## Finding the biaxial strain in the (001) plane that gives ZrTi5N6 (C2/m) a target mean nearest-neighbour distance

We want to find the biaxial strain in the (001) plane at which ZrTi5N6 (C2/m) has a mean nearest-neighbour distance of 2.127 Å, give or take 0.001 Å. The runs use PBE in VASP. Calculations are possible at -2, -1, 0, +1 and +2 %, and at no other settings.

We start at 0 % and get 2.112 Å. Running +1 % next gives 2.120 Å. This setting was chosen because the value was too low and stretching a crystal usually moves its atoms apart. The last two results, joined by a straight line, point to about +1.9 %. Running at the nearest available setting, +2 %, gives 2.127 Å. That is close enough to 2.127 Å, and the search ends after three runs.